### Candidates among crystals that contain sodium with a prescribed volume per atom

Calculations with MACE-MPA-0 in MACE, performed for one candidate at a time, were used to find which of 11 crystals that contain sodium has a volume per atom of 32.45 Å³, within 0.80 Å³.

The table below lists the known mean atomic mass of each candidate.

```
candidate   structure  mean atomic mass (u)
CsNaAu2        P4/mmm                   137
Na2Ta4O11        R-3c                    56
NaLaTi2O6       I-42m                    35
Na2AgSn      P6_3/mmc                    68
NaPbO2         P4/mmm                    66
K2Na2H3Cl      I4/mmm                    20
Na5AuSb2         R-3m                    69
KNaTaNbO6        Pmm2                    43
NaTlCl3         Fm-3m                    67
Na4Mg4SbP3         Cm                    34
NaScNb2O6      P4/mmm                    35
```

Among crystals that contain sodium, a higher mean atomic mass has mostly gone with a larger volume per atom in earlier results. The search was guided by this relation. With NaScNb2O6 as the first candidate, the volume per atom is 12.78 Å³. With the value below the target, we turned to CsNaAu2, whose mean atomic mass is higher at 137 u, giving 31.93 Å³. No other candidates were needed, because this crystal meets the target of 32.45 Å³ within the tolerance.